**Screening crystals of four elements for a specified transverse speed of sound**

Calculations with PBEsol in VASP were used to find, among 13 crystals of four elements, one whose transverse speed of sound is 4.3 km/s, within 0.1 km/s. One candidate was calculated at a time.

Earlier calculations have already provided the mean nearest-neighbour distance of every candidate. These values are listed here:

```json
[
  {"candidate": "Ga2InB2P5 (I-4m2)", "mean nearest-neighbour distance (Å)": 2.180},
  {"candidate": "Al2InCu3O6 (C2/m)", "mean nearest-neighbour distance (Å)": 1.885},
  {"candidate": "Ga2InAsP2 (Imm2)", "mean nearest-neighbour distance (Å)": 2.403},
  {"candidate": "ZrHfSi2O8 (I-4m2)", "mean nearest-neighbour distance (Å)": 1.713},
  {"candidate": "K2Li2TeS (Imma)", "mean nearest-neighbour distance (Å)": 2.822},
  {"candidate": "Cs2TeICl5 (I4mm)", "mean nearest-neighbour distance (Å)": 2.854},
  {"candidate": "Mg4Ag3AuSb4 (P-43m)", "mean nearest-neighbour distance (Å)": 2.775},
  {"candidate": "TiTaAlW (F-43m)", "mean nearest-neighbour distance (Å)": 2.748},
  {"candidate": "Sr2HfPbO6 (P4/mmm)", "mean nearest-neighbour distance (Å)": 2.230},
  {"candidate": "ZrHfGe2O8 (P2)", "mean nearest-neighbour distance (Å)": 1.914},
  {"candidate": "HfTiW2O8 (Cmmm)", "mean nearest-neighbour distance (Å)": 1.987},
  {"candidate": "NaLiAg2Se2 (P4mm)", "mean nearest-neighbour distance (Å)": 2.767},
  {"candidate": "ScAlGa2O6 (R3)", "mean nearest-neighbour distance (Å)": 1.922}
]
```

Among crystals of four elements, earlier results indicate that the transverse speed of sound is mostly lower where the mean nearest-neighbour distance is larger. This served as a guide in the search.

The search was started with Ga2InAsP2, which gave 2.9 km/s. Too low, so the search moved to a smaller mean nearest-neighbour distance, choosing Al2InCu3O6 at 1.885 Å. It gave 3.4 km/s. To bring the result up, ZrHfSi2O8 was taken next, as its mean nearest-neighbour distance of 1.713 Å is smaller. It gave 4.3 km/s. The tolerance is met, so this is the crystal that was being looked for.